The strain along [010] under uniaxial stress at which the volume per atom of Si4GeC3 (Amm2) equals 12.691 Å³, to within 0.005 Å³, is found by calculations in SevenNet 0.13.0 with SevenNet-0. Admissible settings: 0, +0.8, +1.6 and +2.4 %. No intermediate values can be computed.

The first run, at +2.4 %, gives 12.797 Å³. The last result is too high, and stretching a crystal usually gives it more volume. Accordingly, +0.8 % is tried next. It yields 12.728 Å³.

The linear estimate from the last two runs is about -0.06 %. The next run is at the nearest setting, 0 %, and gives 12.691 Å³. The result lies within the tolerance, and the search stops here, after three runs.